Among 15 crystals of space group Cm, one with a Debye temperature of 516 K within 20 K is sought. The calculations use PET-OMat-S in UPET, one candidate at a time. From earlier calculations, volume per atom is already known for each candidate:

\begin{tabular}{lr}
\hline
candidate & volume per atom (Å³) \\
\hline
AlGa5In2As8 & 25.23 \\
TaNbAl2O8 & 12.15 \\
ZnCdHg4S6 & 25.57 \\
K4Na2Al2As3P & 27.48 \\
Si3GeSnC & 19.20 \\
NbW2Si5Sn & 15.09 \\
CdAg2PbTeS3 & 28.11 \\
Zn2Pb3Se2S3 & 28.15 \\
AlGa3In2N6 & 12.85 \\
Al6SbN5 & 13.02 \\
NbBiSe4 & 28.98 \\
YSc2In3N6 & 12.84 \\
Al4InAs2P3 & 22.83 \\
Ni3Sn2Sb2 & 18.47 \\
ScAl3Ga2N6 & 11.64 \\
\hline
\end{tabular}

For crystals of space group Cm, earlier results indicate that Debye temperature mostly falls where volume per atom is larger. The search uses this to pick candidates.

A first calculation on TaNbAl2O8 yields 561 K. Too high. Next is Al6SbN5, whose volume per atom of 13.02 Å³ is larger, with a result of 583 K. The result for Al6SbN5 moved away from the target, against the rule of thumb, so volume per atom is not all that counts. The search goes on. Since the result is too high, Ni3Sn2Sb2 is chosen next for its larger volume per atom of 18.47 Å³, and it gives 278 K. Next, NbW2Si5Sn is chosen, since its volume per atom of 15.09 Å³ lies nearest to the 14.22 Å³ given by a straight line through the last two results. It gives 505 K. This crystal is the one that was looked for, and the search ends here.